Among 12 crystals of space group F222, the question is which has a formation energy of −1.88 eV/atom, within 0.10 eV/atom. To answer it, candidates are calculated in turn with PBEsol in CP2K.

Previous calculations provide the mean nearest-neighbour distance of each candidate. They are listed in the table below.

| candidate | mean nearest-neighbour distance (Å) |
|---|---|
| TiSiO4 | 1.69 |
| TiNbSi4 | 2.54 |
| ZrTiSi2Ge2 | 2.65 |
| SnSiO4 | 1.74 |
| ZrSiO4 | 1.74 |
| TiWSi2Ge2 | 2.55 |
| TiNbSi2Ge2 | 2.59 |
| TiTaSi4 | 2.54 |
| SiCO4 | 1.46 |
| HfSiO4 | 1.72 |
| TiVSi2Ge2 | 2.55 |
| TiNbGe4 | 2.65 |

Within crystals of space group F222, the formation energy has mostly been higher where the mean nearest-neighbour distance is larger, according to earlier results. This rule, limited to crystals of space group F222, steers the choice of candidates.

First calculated is HfSiO4, and the result is −2.98 eV/atom.

The result falls short, and the next choice is TiNbSi4, whose mean nearest-neighbour distance of 2.54 Å is larger. It yields −0.67 eV/atom.

That is too high, so the next candidate has a smaller mean nearest-neighbour distance: SnSiO4, with 1.74 Å. It gives −1.86 eV/atom.

With this result the search is complete, and this is the crystal that was looked for.